# Ta3Nb2C5 (R-3m): choice of biaxial strain in the (0001) plane for a target density

At what biaxial strain in the (0001) plane does the density of Ta3Nb2C5 (R-3m) reach 11.588 g/cm³, within 0.010 g/cm³? Calculations with PET-MAD-S 1.6 in UPET answer this. The choice of setting is limited to -1, -0.5, 0, +0.5 and +1 %.

The first run, at 0 %, gives 11.693 g/cm³. A value that is too high calls for a change of setting. It is known that stretching a crystal usually lowers its density. This points to +1 %. With +1 %, the value is 11.589 g/cm³. This lies close enough to the target of 11.588 g/cm³. The search stops after two runs.